### Picking a crystal from crystals of space group I4/mmm by its longitudinal speed of sound

Which of 12 crystals of space group I4/mmm had a longitudinal speed of sound of 5.170 km/s, within 0.100 km/s? To find out, we calculated the longitudinal speed of sound of one candidate at a time, using PBEsol in the unnamed plane-wave code.

The following table shows the mean nearest-neighbour distance for each candidate, taken from earlier calculations.

```json
[
  {"candidate": "SrCu2S2", "mean nearest-neighbour distance (Å)": 2.511},
  {"candidate": "Hf4TiN5", "mean nearest-neighbour distance (Å)": 2.188},
  {"candidate": "Hf2TiMoN4", "mean nearest-neighbour distance (Å)": 2.165},
  {"candidate": "Pb8Te4Se3S", "mean nearest-neighbour distance (Å)": 3.113},
  {"candidate": "K2Na3F5", "mean nearest-neighbour distance (Å)": 2.324},
  {"candidate": "K2Na3Br5", "mean nearest-neighbour distance (Å)": 2.973},
  {"candidate": "K2Na3Cl5", "mean nearest-neighbour distance (Å)": 2.812},
  {"candidate": "Al4Pt", "mean nearest-neighbour distance (Å)": 2.733},
  {"candidate": "Ba3Ga2O6", "mean nearest-neighbour distance (Å)": 2.147},
  {"candidate": "TiAl3", "mean nearest-neighbour distance (Å)": 2.699},
  {"candidate": "K2Na3I5", "mean nearest-neighbour distance (Å)": 3.207},
  {"candidate": "GaNi7P2", "mean nearest-neighbour distance (Å)": 2.268}
]
```

Among crystals of space group I4/mmm, a larger mean nearest-neighbour distance had mostly gone together with a lower longitudinal speed of sound in earlier results. This pattern helped us decide which candidate to try.

1. We started with Pb8Te4Se3S. Its longitudinal speed of sound was 3.229 km/s.
2. This was too low, so next we chose a crystal with a smaller mean nearest-neighbour distance: TiAl3, whose mean nearest-neighbour distance is 2.699 Å. It gave 8.260 km/s.
3. From a linear estimate through the last two points, the target lay near a mean nearest-neighbour distance of 2.953 Å. The nearest candidate left was K2Na3Br5, with 2.973 Å. Its result was 3.194 km/s.
4. The last two results defined a straight line, which met the target at a mean nearest-neighbour distance of about 2.866 Å. We chose K2Na3Cl5 (2.812 Å) as the closest match and obtained 4.216 km/s.
5. A straight line through the last two results put the target at a mean nearest-neighbour distance of about 2.662 Å. Of the candidates left, Al4Pt came nearest (2.733 Å), and it gave 5.191 km/s.

This crystal met the target of 5.170 km/s within the tolerance, so we stopped.